Our target is a lattice parameter a of 5.91 Å for GdScO3 (Pnma), within 0.01 Å, and the setting to vary is the share of Sc replaced by Lu. Each run is a SevenNet-l3i5 calculation in SevenNet. Only certain settings are open to the calculations here, namely 0, 25, 50, 75 and 100 %.

At 75 %, the starting point, the result is 5.88 Å.

Too low, then. Since one result says nothing about the direction of change, a further run follows at 50 %, producing 5.85 Å.

Drawing a straight line through the two most recent results puts the target near 100 %. We run at 100 %, the closest setting on offer, and get 5.91 Å.

With 5.91 Å at 100 %, the target is met, after three runs in all.